Which share of Sb replaced by As gives Al4Sb3P (P-43m) a formation energy of -0.44 eV/atom, within 0.02 eV/atom? Runs with PET-OMat-S in UPET settle this. Only 0, 33.3, 66.7 and 100 % may be used as settings for the runs.

At 0 % the result is -0.22 eV/atom.
The first run, at the outermost setting, gave a value that is too high. With that, the search can only move in one direction. Next comes 66.7 %, with a result of -0.40 eV/atom.
Continuing in the same direction, at 100 % the result is -0.51 eV/atom.
The search ends without a match. Settings 66.7 % and 100 % sit next to each other and bracket -0.44 eV/atom, but both miss the tolerance. Of the two, 66.7 % comes closest with -0.40 eV/atom. Interpolating linearly gives an estimate of about 79 % for the target.

The runs described above are collected in the following table, in the order they were performed.

| share replaced (%) | formation energy (eV/atom) |
|---|---|
| 0 | -0.22 |
| 66.7 | -0.40 |
| 100 | -0.51 |